Searching crystals of space group R-3m for a wanted minimum direct gap

The task was to find a crystal with a minimum direct gap of 2.140 eV, within 0.100 eV, among 12 crystals of space group R-3m. Calculations used PBEsol in Quantum ESPRESSO, one crystal after another. The mean nearest-neighbour distance of every candidate was already known from earlier calculations. Here they are.

| candidate | mean nearest-neighbour distance (Å) |
|---|---|
| Na2IF | 2.70 |
| NaIF2 | 2.11 |
| KInO2 | 2.26 |
| SrZr2Nb2Pb2O12 | 2.12 |
| YAgS2 | 2.73 |
| LiHF2 | 1.36 |
| MgZnSe2 | 2.66 |
| Ba2BrN | 2.94 |
| Mg2TeSe | 2.81 |
| NaClF2 | 1.96 |
| NaBrF2 | 2.03 |
| AlAgS2 | 2.35 |

Among crystals of space group R-3m, a larger mean nearest-neighbour distance had mostly gone with a smaller minimum direct gap in earlier results. We used this to choose.

First came LiHF2. Its minimum direct gap was 8.299 eV. That was too high. So a crystal with a larger mean nearest-neighbour distance came next: YAgS2, with 2.73 Å. It gave 2.015 eV. The linear estimate gave a mean nearest-neighbour distance of about 2.70 Å. Na2IF, at 2.70 Å, was the nearest candidate left. Its result was 1.745 eV. The value for Na2IF went the wrong way. Mean nearest-neighbour distance did not explain everything. We kept searching. Since the value is too low, MgZnSe2 is taken next for its smaller mean nearest-neighbour distance of 2.66 Å. The result is 0.623 eV. MgZnSe2 moved the result away from the target, contrary to the rule. Other things besides mean nearest-neighbour distance mattered. The search went on. As the value falls short of the target, the next candidate is chosen with a smaller mean nearest-neighbour distance. This is AlAgS2 (2.35 Å), which yields 2.168 eV. The crystal matched the target. We stopped here.